## The pressure at which NiCu2Ag3Sn2 (R3m) reaches a target mean nearest-neighbour distance

For NiCu2Ag3Sn2 (R3m), we search for the pressure that gives a mean nearest-neighbour distance of 2.537 Å within 0.004 Å. The calculations use LDA in CP2K 2026.2. Calculations are possible at 0, 4, 8, 12 and 16 GPa and at no intermediate or further settings.

The search begins at 0 GPa, where the result is 2.603 Å.

So far the result is too high, and pressure usually brings the atoms closer together. The search therefore continues with 4 GPa and obtains 2.578 Å.

The last two runs, joined by a straight line, point to about 10.6 GPa. At 12 GPa, the nearest available setting, the result is 2.539 Å.

With this value inside the tolerance, no further run is needed.

For reference, the table below collects every run from the preceding paragraphs in chronological order.

```json
[
  {"pressure (GPa)": 0, "mean nearest-neighbour distance (Å)": 2.603},
  {"pressure (GPa)": 4, "mean nearest-neighbour distance (Å)": 2.578},
  {"pressure (GPa)": 12, "mean nearest-neighbour distance (Å)": 2.539}
]
```